For Al3Cu (Cu3Au type), we are looking for the share of Cu replaced by Pt that gives a density of 6.206 g/cm³ within 0.200 g/cm³. Each run is an EAM calculation in LAMMPS. Runs are only possible at 0, 25, 50, 75 and 100 %.

Starting from 25 %, we get 4.758 g/cm³. Too low so far. To see which way the value moves, we ran a second point at 50 % and got 5.730 g/cm³. That step went the right way but not far enough, so we moved on to 75 %. It gives 6.598 g/cm³. The search ends without a match. The target of 6.206 g/cm³ falls between the results for 50 % and 75 %, two neighbouring settings, yet both miss the tolerance. 75 % comes closest at 6.598 g/cm³, and interpolating linearly puts the target at roughly 64 %.